Our target is a volume per atom of 28.454 Å³ for WSe3 (P4/ncc), with a tolerance of 0.020 Å³. The setting we vary is the biaxial strain in the (001) plane, and each run uses r2SCAN+D3(BJ) in VASP. The workflow can run calculations only at -1.5, -1, -0.5 and 0 %.

A first run at -1.5 % yields 28.189 Å³.

So far the result is too low, and stretching a crystal usually gives it more volume. The search therefore moves to -0.5 %, on the side that corrects this, and obtains 28.447 Å³. Since this is close enough to 28.454 Å³, within the tolerance, no further runs are needed. The search took two runs in total.